This workflow searches 8 crystals of space group P4/nmm for one whose linear thermal expansion coefficient at 300 K equals 16.12 ×10⁻⁶/K to within 0.20 ×10⁻⁶/K, calculating candidates one after another with PET-OMAD-S in UPET 0.3.1. Each candidate's bulk modulus has been calculated before, and the table below summarizes these results.

```json
[
  {"candidate": "SrHCl", "bulk modulus (GPa)": 42},
  {"candidate": "CaClF", "bulk modulus (GPa)": 58},
  {"candidate": "SrClF", "bulk modulus (GPa)": 53},
  {"candidate": "NaMgAs", "bulk modulus (GPa)": 32},
  {"candidate": "BaClF", "bulk modulus (GPa)": 45},
  {"candidate": "LaAuSb2", "bulk modulus (GPa)": 69},
  {"candidate": "NaInSi", "bulk modulus (GPa)": 32},
  {"candidate": "BaHI", "bulk modulus (GPa)": 26}
]
```

Among crystals of space group P4/nmm, earlier results show that those with a higher bulk modulus mostly have a smaller linear thermal expansion coefficient at 300 K. This guides the choice of the next candidate.

The first calculation, for SrClF, yields 20.05 ×10⁻⁶/K.

This is too high, so the next candidate should have a higher bulk modulus. The choice is LaAuSb2, whose bulk modulus is 69 GPa, and it gives 16.01 ×10⁻⁶/K.

The result matches the target of 16.12 ×10⁻⁶/K within the tolerance, so the search stops with this crystal.